**Search for the strain along [100] under uniaxial stress at which SiGeO4 (Cmmm) reaches a target transverse strain**

It is to be determined at which strain along [100] under uniaxial stress the transverse strain of SiGeO4 (Cmmm) reaches −0.08 %, within 0.02 %. This is answered by calculations with revPBE+D3(BJ) in Quantum ESPRESSO 7.5. Runs are possible at the following settings only: -1.6, -0.8, +0.8 and +1.6 %.

At −0.8 %, a value of 0.10 % is obtained in the first run. So far the result is too high. It is known that a crystal that is stretched in one direction usually shrinks across it. The search is therefore moved to +1.6 %, and −0.18 % is obtained. From a linear estimate based on the last two results, the target is expected near +0.74 %. The closest setting that can be used is +0.8 %, where −0.09 % is obtained. The target is thereby met within the tolerance, so no further runs are made.